# Search for the biaxial strain in the (001) plane that gives Sc2Se3 (Pnma) the wanted volume per atom

Using Quantum ESPRESSO 7.5 with vdW-DF3-opt1, a series of runs for Sc2Se3 (Pnma) was made to locate the biaxial strain in the (001) plane that gives a volume per atom of 21.5 Å³ to within 0.1 Å³. Only the settings 0, +1.5, +3 and +4.5 % were accessible in the calculations.

Starting at 0 %, the calculation yields 20.6 Å³. It is known that stretching a crystal usually gives it more volume. With the current value too low, +3 % is chosen next and yields 21.2 Å³. Joining the last two runs by a straight line gives an estimate of about +4.5 %, and the closest setting that can be used, +4.5 %, gives 21.5 Å³. That is close enough to 21.5 Å³, and the search concludes after three runs.